We want the change in volume per atom of BeSe (NiAs type) to equal -4.536 %, within 0.300 %. The setting we vary is the pressure. Each run is a GFN1-xTB calculation in tblite. Keep in mind that only a few settings are available. They are 2, 4, 6 and 8 GPa.

The first run is at 2 GPa. It gives -1.912 %.

The first run sat at one end of the range of settings, and its result came out too high. That leaves settings on one side only. The next run, at 4 GPa, gives -3.667 %.

The last step went the right way. It did not go far enough. So we continue to 6 GPa, which gives -5.280 %.

The settings 4 GPa and 6 GPa are neighbours. The target of -4.536 % lies between their results. Neither result is within the tolerance, though. The closer one is 6 GPa, with -5.280 %. A straight line between the two results reaches the target at about 5.1 GPa.

Here are all the runs from this text, one per row, in the order they were made.

| pressure (GPa) | change in volume (%) |
|---|---|
| 2 | -1.912 |
| 4 | -3.667 |
| 6 | -5.280 |